Target: a lattice parameter c of 18.297 Å for TaS2 (R3m), within 0.008 Å. The setting varied is share of Ta replaced by Nb, and the lattice parameter c is calculated with r2SCAN+D3(BJ) using VASP 6.6.1. Only the following settings can be checked: 0, 25, 50, 75 and 100 %.

The first run, at 25 %, gives 18.263 Å.

Too low. With only one point the direction is unclear, so 75 % was tried next, giving 18.180 Å.

A straight line through the last two runs reaches the target at about 5 %. The nearest available setting is 0 %, which gives 18.302 Å.

The result meets the target (18.297 Å) within tolerance. Search complete.